Problem: which of 14 crystals that contain calcium has a bulk modulus of 77.7 GPa, within 3.0 GPa? We calculate the bulk modulus one candidate at a time, with PBEsol in SIESTA 5.4.2. We already know the mean nearest-neighbour distance for every candidate from earlier calculations. They are collected in the following table.

```
candidate	structure	mean nearest-neighbour distance (Å)
CaAl2	I4/mmm	2.917
CaTe	rock salt	3.157
CaSnSe2	P4/mmm	2.973
SrCa	CsCl type	3.857
K2CaH4	I4/mmm	2.340
CaMgCuS3	P-62m	2.382
Ca6SiGeO2	P4/mmm	2.529
CaMg2Bi2	P-3m1	3.005
SrCaO2	P4/nmm	2.390
CaMg2Sb2	P-3m1	2.926
CaO	rock salt	2.388
Sr2Ca4GeSnO2	Cmmm	2.606
Ca3SnSe4	Pm-3m	2.958
Ca3BiN	Pm-3m	2.625
```

Earlier results for crystals that contain calcium show a trend. Those with a larger mean nearest-neighbour distance mostly have a lower bulk modulus. We use this to guide the choice. Step 1: calculate CaO. The result is 113.8 GPa. The result exceeds the target. The next candidate should have a larger mean nearest-neighbour distance. We take CaMg2Sb2, whose mean nearest-neighbour distance is 2.926 Å, and obtain 42.9 GPa. A straight line through the last two results puts the target at a mean nearest-neighbour distance of about 2.662 Å. Of the remaining crystals, Ca3BiN comes nearest, with 2.625 Å. It gives 60.6 GPa. The result falls short of the target. The next candidate should have a smaller mean nearest-neighbour distance. We take SrCaO2, whose mean nearest-neighbour distance is 2.390 Å, and obtain 103.5 GPa. We draw a straight line through the last two results. It reaches the target near a mean nearest-neighbour distance of 2.531 Å. The closest candidate left is Ca6SiGeO2 (2.529 Å), which gives 63.3 GPa. Consider the range that the search rule and the earlier results allow. The wanted mean nearest-neighbour distance lies between 2.390 Å and 2.529 Å. We check the untried candidates against this range. None of them falls inside it. The best result remains 63.3 GPa, obtained for Ca6SiGeO2.